Goal: find which of 10 films with (10-10) faces has a surface energy of 0.526 J/m², within 0.100 J/m². The surface energy is calculated for one candidate at a time with LDA in VASP 6.6.1.

The candidates, with mean nearest-neighbour distance as known from earlier calculations:

```
candidate       crystal structure    film  mean nearest-neighbour distance (Å)
Ru(10-10)                     hcp   4.6 Å                               2.5576
K2BrCl(10-10)                R-3m   6.4 Å                               2.9649
LiAuSn2(10-10)              P-3m1   3.7 Å                               2.6231
AgAuSn2(10-10)              P-3m1   7.4 Å                               2.7334
MgTe(10-10)             NiAs type   7.3 Å                               2.8798
Ag2F(10-10)             CdI2 type   7.5 Å                               2.3107
W2Mo(10-10)                 P-3m1  15.4 Å                               2.6261
CuPtSn2(10-10)              P-3m1   7.1 Å                               2.5925
TiMoN2(10-10)               P-3m1   7.3 Å                               2.0573
InN(10-10)               wurtzite   9.1 Å                               2.0754
```

Earlier results for films with (10-10) faces show that those with a larger mean nearest-neighbour distance mostly have a lower surface energy. This guides the choice.

Starting with LiAuSn2(10-10): 0.696 J/m². The value lies above the target. A larger mean nearest-neighbour distance is called for, and W2Mo(10-10), at 2.6261 Å, gives 3.734 J/m². Against the rule of thumb, W2Mo(10-10) moved the result away from the target. So the mean nearest-neighbour distance is not the only factor. Searching on. Since the value is too high, K2BrCl(10-10) is tried next for its larger mean nearest-neighbour distance of 2.9649 Å. It gives 0.361 J/m². Linear estimate from the last two results: a mean nearest-neighbour distance of about 2.9483 Å. Next is MgTe(10-10) (2.8798 Å), the closest left, with 0.532 J/m². Found after four runs: this crystal is within the tolerance of the target value.